Which of 9 crystals of space group Pmm2 reaches a longitudinal speed of sound of 7.51 km/s, within 0.20 km/s? Candidates are calculated one after another with PET-OMat-S in UPET.

The table lists the mean nearest-neighbour distance of every candidate, taken from earlier calculations.

```
candidate	mean nearest-neighbour distance (Å)
AlGa3P3N	2.23
TaVN2	2.15
MnFeNi5Ir	2.51
Fe8Co4Ni3Pd	2.50
VWN2	2.13
Ga2In2Bi3As	2.76
Zr2HfVN4	2.21
CoAg2Au	2.80
ZnHgTeSe	2.62
```

For crystals of space group Pmm2, earlier results link a larger mean nearest-neighbour distance to a lower longitudinal speed of sound in most cases. This trend guides which candidate comes next.

Starting with Ga2In2Bi3As, the calculated longitudinal speed of sound is 3.00 km/s. To raise the value, VWN2 (mean nearest-neighbour distance 2.13 Å, so smaller) is tried: 7.39 km/s. The result lies within the tolerance, so the search stops at this crystal.